The aim here is to find the thickness of a film with (11-20) faces at which CaAlSi (P-6m2) has a density of states near the Fermi level of 0.530 states/eV per atom, give or take 0.040 states/eV per atom, using calculations with PBE in SIESTA. Only certain settings are open to the calculations here, namely 4.2, 8.4, 12.6 and 16.8 Å.

We begin at 16.8 Å, which yields 0.379 states/eV per atom. The search began at an extreme setting, and the result came out too low. That leaves settings on one side only. Trying 12.6 Å next gives 0.409 states/eV per atom.

We are heading the right way but have not gone far enough, so 8.4 Å comes next. It gives 0.548 states/eV per atom. That is within the tolerance, so the search stops here.

Here, for completeness, are all the calculations in the order they were done.

```
thickness (Å)	DOS within 0.2 eV of the Fermi level (states/eV per atom)
16.8	0.379
12.6	0.409
8.4	0.548
```